Among 11 crystals that contain aluminium, one with a bulk modulus of 219.50 GPa within 6.00 GPa is sought. PET-MAD-S 1.6+D3(BJ) calculations in UPET treat one candidate at a time. Earlier calculations give the formation energy of each candidate, listed below.

| candidate | formation energy (eV/atom) |
|---|---|
| AlGa3TlSb5 (R3m) | -0.1303 |
| YSc2Al3N6 (P2/m) | -1.6127 |
| Al4As3P (P-43m) | -0.6223 |
| YAlGaN3 (P3m1) | -1.1220 |
| Sc3Al2InN6 (Cm) | -1.5570 |
| YSc3Al4N8 (R-3m) | -1.7805 |
| YSc2AlN4 (P2/m) | -1.8694 |
| AlGaIn4As6 (Cm) | -0.4100 |
| Al4Cu4TeSe3S4 (P1) | -0.8144 |
| Al7Sb4P3 (R3m) | -0.3479 |
| YScAl4N6 (Pm) | -1.5307 |

The candidates are crystals that contain aluminium. Earlier results for crystals that contain aluminium indicate that a higher formation energy mostly comes with a lower bulk modulus, and this guides which candidate is tried.

Al7Sb4P3 comes first and gives 62.74 GPa.

The result falls short of the target. Next is YSc3Al4N8, whose formation energy is lower at -1.7805 eV/atom, and it gives 214.22 GPa.

This crystal is the one that was looked for. No further candidates are checked.